## MgZnO2 (R-3m): adjusting biaxial strain in the (0001) plane to reach a set volume per atom

The volume per atom of MgZnO2 (R-3m) should come to 10.01 Å³, within 0.02 Å³. The biaxial strain in the (0001) plane that achieves this is sought with MACE-MPA-0 in MACE. Runs are possible only at 0, +0.8, +1.6 and +2.4 %.

Starting at 0 % yields 9.90 Å³. Current value: too low. It is known that stretching a crystal usually gives it more volume. Accordingly, +0.8 % comes next and gives 10.01 Å³. That is within the tolerance of the target, so the search ends.